Strain along [0001] under uniaxial stress as a means to set the effective hole mass of Li2TaNbO6 (R3)

The question is at which strain along [0001] under uniaxial stress the effective hole mass of Li2TaNbO6 (R3) reaches 1.811 mₑ, within 0.020 mₑ. Calculations with PBEsol in Quantum ESPRESSO 7.5 answer it. Values can be obtained at 0, +1.2, +2.4 and +3.6 %, but not in between.

The first setting is +1.2 %. It gives 1.943 mₑ. The value is too high. The direction is not yet known. A second run at +3.6 % gives 1.729 mₑ. A straight line through the last two points crosses the target at about +2.7 %. The run at +2.4 %, the nearest setting, gives 1.825 mₑ. This is within the tolerance. The search ends here.